We searched 16 crystals that contain aluminium for an effective electron mass of 0.59 mₑ (within 0.05 mₑ). The effective electron mass of each candidate was computed in turn with LDA in GPAW 26.7.0. Structural relaxation was carried out separately, with PBE, ahead of these calculations. The following table collects the band gap for each candidate, as obtained in earlier calculations.

<table>
<tr><th>candidate</th><th>band gap (eV)</th></tr>
<tr><td>LaYAl2O6 (Imm2)</td><td>4.070</td></tr>
<tr><td>AlCuS2 (I-42d)</td><td>1.464</td></tr>
<tr><td>Al4Ga4As5PN2 (Cm)</td><td>0.343</td></tr>
<tr><td>AlP (R-3m)</td><td>0.639</td></tr>
<tr><td>Al4Sb2AsP (Pm)</td><td>0.674</td></tr>
<tr><td>AlBi3O6 (R3)</td><td>2.231</td></tr>
<tr><td>Al4Sb2AsP (Fmm2)</td><td>0.797</td></tr>
<tr><td>Sc3AlO6 (Cm)</td><td>3.582</td></tr>
<tr><td>LuAl2BiO6 (R3)</td><td>2.881</td></tr>
<tr><td>AlGaO3 (R3c)</td><td>3.566</td></tr>
<tr><td>La2LuAlO6 (P4/mmm)</td><td>1.282</td></tr>
<tr><td>YScAl2O6 (P-3m1)</td><td>3.737</td></tr>
<tr><td>AlN (wurtzite)</td><td>4.046</td></tr>
<tr><td>Al4Te2SeS (Pm)</td><td>1.369</td></tr>
<tr><td>Li4AlGa3O8 (C2)</td><td>3.357</td></tr>
<tr><td>LiMgAlF6 (P-31c)</td><td>7.260</td></tr>
</table>

Among crystals that contain aluminium, a larger band gap has mostly gone together with a larger effective electron mass in earlier results. This trend guides which candidate we try next.

1. The first candidate is AlBi3O6, with an effective electron mass of 1.53 mₑ.
2. The result exceeds the target, which points to a smaller band gap. We therefore take Al4Ga4As5PN2 (0.343 eV) and obtain 0.08 mₑ.
3. Following a straight line through the previous two results, the target lies at a band gap of about 1.007 eV. We therefore take Al4Sb2AsP (Fmm2), whose band gap of 0.797 eV is closest among the rest, and obtain 0.20 mₑ.
4. Since the value is too low, the next candidate should have a larger band gap. We chose Al4Te2SeS, with 1.369 eV, and found 0.58 mₑ.

This meets the target of 0.59 mₑ within the tolerance, so the search ends with this crystal.